Si3Ge3N8 (P-6): the biaxial strain in the (0001) plane that gives a maximum zone-centre phonon frequency without LO shift of 949.18 cm⁻¹ within 1.00 cm⁻¹ is sought. Each run uses PBE in VASP. The available settings are 0, +0.5, +1 and +1.5 %, and no others can be run.

The starting run, at 0 %, yields 958.79 cm⁻¹. Run one sat at the edge of the available settings and came out too high. With one side left to search, +1 % is next. Result: 939.86 cm⁻¹. A straight line through the last two runs reaches the target near +0.51 %. Nearest available setting +0.5 % gives 949.45 cm⁻¹. This result is close enough to 949.18 cm⁻¹, and the search ends.